Here we search for the pressure that brings the volume per atom of ZnGeSeC (I2_12_12_1) to 14.481 Å³ within 0.100 Å³, using PET-OMat-S+D3(BJ) in UPET 0.3.1. The available settings are 0, 5, 10 and 20 GPa, and no others can be used for a run.

At 0 GPa, the starting point, the result is 16.784 Å³. At this point the value is too high. Recall that pressure lowers the volume per atom. Following this, we move to 10 GPa, which gives 15.390 Å³.

From the last two runs, a straight line suggests 16.5 GPa. We take the nearest available setting, 20 GPa, and obtain 14.437 Å³. This is close enough to 14.481 Å³, so the search is complete after three runs.